### Which pressure gives InTe (rock salt) the change in volume per atom we want

Take InTe (rock salt). Which pressure gives it a change in volume per atom of -10.60 %, to within 0.40 %? We'll find out by running PBE in VASP 6.6.1. Runs are possible at 2, 4, 6 and 8 GPa. That's the full list.

We start at 4 GPa. That gives -7.86 %.

The value is too high. To see which way it moves, we need a second run. At 8 GPa it's -13.08 %.

The straight line through the last two results reaches the target near 6.1 GPa. So next is 6 GPa, the closest we have. That gives -10.68 %.

That is within the tolerance. We stop here.

Here are all the runs, in the order we made them.

| pressure (GPa) | change in volume (%) |
|---|---|
| 4 | -7.86 |
| 8 | -13.08 |
| 6 | -10.68 |